Adjusting biaxial strain in the (0001) plane to reach a chosen mean nearest-neighbour distance for BaSr2P2O8 (R-3m)

Aim: find the biaxial strain in the (0001) plane at which BaSr2P2O8 (R-3m) has a mean nearest-neighbour distance of 1.792 Å, within 0.001 Å. The runs use PBE in VASP 6.6.1. Worth bearing in mind that runs are limited to 0, +1.5, +3 and +4.5 %.

We begin at +1.5 %, which gives 1.799 Å. That is too high, and one run does not show which way to go, so a second run is made at +4.5 %. It gives 1.792 Å. That is near enough to 1.792 Å. Search finished after two runs.